We have 11 crystals of space group Cm and want one with a minimum direct gap of 4.914 eV, within 0.100 eV. The minimum direct gap is calculated for one candidate at a time, with r2SCAN using GPAW 26.7.0. For each candidate, the formation energy is known from earlier calculations:

| candidate | formation energy (eV/atom) |
|---|---|
| YSc3Al2N6 | -1.717 |
| BaMgI2F2 | -2.818 |
| Al2In3As3P2 | -0.497 |
| Cd6Se5S | -0.763 |
| Sc4AsN3 | -1.632 |
| Ga3InSbAs3 | -0.371 |
| Al4As2PN | -0.640 |
| Zn6Se5S | -0.874 |
| CdCu2SiSeS3 | -0.603 |
| GeBi2Te2S2 | -0.160 |
| ScAl3O6 | -3.292 |

Earlier results for crystals of space group Cm show that those with a higher formation energy mostly have a smaller minimum direct gap, and this guides the choice of candidates. For the first candidate, YSc3Al2N6, the minimum direct gap is 3.062 eV. That is too low, so the next candidate should have a lower formation energy: ScAl3O6, at -3.292 eV/atom. It gives 4.971 eV. With this result the search ends: this crystal is the one that was looked for.